Choice of the biaxial strain in the (001) plane for a wanted mean nearest-neighbour distance in Si2GeC (I-42d)

The task is set for Si2GeC (I-42d). At which biaxial strain in the (001) plane does its mean nearest-neighbour distance come to 2.065 Å, within 0.001 Å? Calculations with r2SCAN in VASP are used to answer this. Runs are possible only at -1, 0, +1 and +2 %.

At 0 %, a first value of 2.049 Å is obtained.

The present value is too low. The side to search is set by a known relation: stretching a crystal usually moves its atoms apart. Accordingly +2 % is used. It yields 2.066 Å.

The result is close enough to 2.065 Å, and the search is complete.